Matching a required longitudinal speed of sound within a set of crystals of four elements

Aim: among 15 crystals of four elements, find one with a longitudinal speed of sound of 6.409 km/s (tolerance 0.100 km/s). Each candidate is calculated in turn with SevenNet-0, using SevenNet 0.13.0. The table gives the mean atomic mass of every candidate, already known before the search.

\begin{tabular}{lrr}
\hline
candidate & structure & mean atomic mass (u) \\
\hline
AlGa2SbP2 & P3m1 & 58.36 \\
Co3Pd3Si2Ge & P-6 & 69.43 \\
HfTiNb2Si8 & P2 & 53.07 \\
La2RuBiO6 & R3 & 68.39 \\
In2CuAg4Pd & Pmm2 & 103.89 \\
ZrHfAsC & P4/mmm & 89.16 \\
Al4AgPtRu2 & R-3m & 76.63 \\
TlCu2BSe4 & I-4 & 82.27 \\
LiPbBO4 & I-4 & 41.28 \\
TiSnPb2O6 & Pmm2 & 67.70 \\
Ga3InSb2P2 & R3m & 78.68 \\
HfTi2MoN4 & P4mm & 53.28 \\
Be6BiAsP2 & Fmm2 & 39.99 \\
ScAlCu2O4 & P312 & 32.88 \\
Zn2Be2SeS3 & P3m1 & 40.49 \\
\hline
\end{tabular}

Guide for the search: among crystals of four elements, the mean atomic mass and the longitudinal speed of sound have mostly moved in opposite directions in earlier results, a higher mean atomic mass going with a lower longitudinal speed of sound.

Run 1: AlGa2SbP2, with a longitudinal speed of sound of 4.830 km/s. Result below target. Next candidate ScAlCu2O4, whose mean atomic mass of 32.88 u is lower. It gives 6.657 km/s. A straight line through the last two results puts the target at a mean atomic mass of about 36.34 u. Nearest of those left is Be6BiAsP2, at 39.99 u, and it gives 5.123 km/s. Stopping the search here. Judging by the results and the rule behind the search, the wanted mean atomic mass should lie between 32.88 u and 39.99 u, and there is no untried candidate in that range. Closest so far is ScAlCu2O4 at 6.657 km/s, against a target of 6.409 km/s.